Adjustment of strain along [001] under uniaxial stress to meet a volume per atom specification for Ca2AgSn (Amm2)

The task is to locate the strain along [001] under uniaxial stress at which Ca2AgSn (Amm2) reaches a volume per atom of 26.97 Å³, with a tolerance of 0.01 Å³. Calculations were done with PET-OMAD-S in UPET. Only the following settings can be checked: -2.4, -1.6, -0.8 and 0 %.

Starting at -2.4 % yields 26.93 Å³. Current result: too low. It is known that stretching a crystal usually gives it more volume. That points to -0.8 %, which gives 26.98 Å³.

That meets the target: at -0.8 %, the result is 26.98 Å³, after two runs in total. For reference, interpolation gives about -1.120 % as the setting for exactly 26.97 Å³.